Among 8 crystals with the wurtzite structure, which one has a density of 3.99 g/cm³, to within 0.09 g/cm³? Candidates are calculated one after the other with PBEint in GPAW.

The known values of mean atomic mass for the candidates are given below.

```
candidate  mean atomic mass (u)
GaAs                         72
GaN                          42
MnS                          43
AlN                          20
CdSe                         96
SiC                          20
GaP                          50
ZnS                          49
```

For crystals with the wurtzite structure, previous results indicate that the density is mostly higher where the mean atomic mass is higher. The next candidate is chosen on this basis.

Starting with CdSe, the result obtained is 5.56 g/cm³. The target has been exceeded, which calls for a lower mean atomic mass. The next candidate is GaP, with 50 u, and the result is 4.02 g/cm³. The value agrees with the target of 3.99 g/cm³ within the tolerance, so this crystal is the one being looked for.